Which share of P replaced by As gives MoP (WC type) the wanted volume per atom

This search looks for the share of P replaced by As at which the volume per atom of MoP (WC type) comes to 16.415 Å³, within 0.090 Å³, using SevenNet-l3i5 in SevenNet. The available runs cover 0, 33.3, 66.7 and 100 % and no other settings.

At 33.3 %, the first calculation yields 15.235 Å³.

The first result falls short of the target, but one point does not fix the direction. A run at 66.7 % gives 15.883 Å³.

A linear estimate from the last two runs puts the target near 94 %. We run at 100 %, the closest available setting, and obtain 16.445 Å³.

The result matches the target of 16.415 Å³ within the tolerance, and the search stops after three runs.

For reference, the following table lists the runs described above in chronological order.

```
share replaced (%)	volume per atom (Å³)
33.3	15.235
66.7	15.883
100	16.445
```